# How the thickness of a film with (111) faces sets the net spin moment per atom of Fe3Pt (Cu3Au type)

For Fe3Pt (Cu3Au type), we look for the thickness of a film with (111) faces that brings the net spin moment per atom to 2.224 μB, allowing a tolerance of 0.005 μB. Each run is a PBE calculation in FLEUR. The crystal structures used here had been relaxed beforehand with PBEsol. Calculations can be run only at the settings 4.2, 6.4, 8.5 and 10.6 Å.

The first run, at 10.6 Å, gives 2.123 μB. Since the first run sat at an extreme setting and gave too low a value, only one direction is left to search. The next run used 8.5 Å. It gave 2.140 μB. Since the last step went the right way without going far enough, we take 4.2 Å, further along. It yields 2.223 μB. With this, the target of 2.224 μB is met within the tolerance, and we stop.